Matching a set formation energy across crystals that contain cobalt

This entry searches 10 crystals that contain cobalt for a formation energy of −0.55 eV/atom. A deviation of 0.02 eV/atom is accepted. Each candidate is calculated in turn with LDA in the unnamed plane-wave code. Each candidate has a mean nearest-neighbour distance from earlier calculations. These values are collected in the table.

\begin{tabular}{lrr}
\hline
candidate & structure & mean nearest-neighbour distance (Å) \\
\hline
MnCoNi3Pt3 & P-4m2 & 2.542 \\
CoP6Te2 & P-62m & 2.453 \\
Co4PtRuSi6 & I-42m & 2.293 \\
CoGe & P2\_13 & 2.340 \\
Co3PdSi8 & Cmmm & 2.285 \\
CoNiCuPt & Pmmm & 2.529 \\
Co2CuSe4 & spinel & 2.321 \\
Fe2CoNi5Pt4 & Pmm2 & 2.530 \\
CoSb6S2 & P-62m & 2.800 \\
Sc2CoPb & P4/mmm & 2.761 \\
\hline
\end{tabular}

Earlier results for crystals that contain cobalt show a trend. Those with a larger mean nearest-neighbour distance mostly have a higher formation energy. This guides the choice of candidate. First, CoGe is calculated. It gives −0.33 eV/atom. The value is too high. The search moves to a smaller mean nearest-neighbour distance. For Co3PdSi8, with 2.285 Å, the result is −0.55 eV/atom. This crystal is the one that was looked for.